We look for a crystal with an ionisation energy of 6.25 eV, allowing 0.06 eV. There are 11 candidates, all films with (11-20) faces. The calculations use PBE+D4 in CP2K 2026.2, one candidate at a time. Before these calculations, the structures were relaxed with PBE. The table below gives the band gap for each candidate. The values come from earlier calculations.

```
candidate           crystal structure                    film  band gap (eV)
Ga2SbP(11-20)                     R3m                   6.2 Å          0.179
SrMg2Bi2(11-20)                 P-3m1                   4.8 Å          1.378
GaCuAsBr(11-20)                   R3m                   8.1 Å          1.312
Hg2SeS(11-20)                    P3m1                   4.3 Å          1.495
ZnHgTeSe(11-20)                   R3m                   4.4 Å          1.832
Al4GaP5(11-20)                    R3m                   3.9 Å          2.269
MgHg2SeS2(11-20)                 P3m1                   6.4 Å          1.323
Al2CS(11-20)                     R-3m                   9.6 Å          0.170
Al4SbAs2P(11-20)                    –  8 Å, Sb at the surface          0.983
Al8SbAs4P2N(11-20)                  –   8 Å, N at the surface          1.245
LuAlO3(11-20)                     R3c                  10.5 Å          3.668
```

Earlier results for films with (11-20) faces show that a larger band gap mostly goes with a higher ionisation energy. We use this to choose.

We begin with SrMg2Bi2(11-20) and get 4.60 eV.

The value is too low. A larger band gap should help, so we try Al4GaP5(11-20) (2.269 eV). It gives 6.23 eV.

This crystal matches the target. The search ends.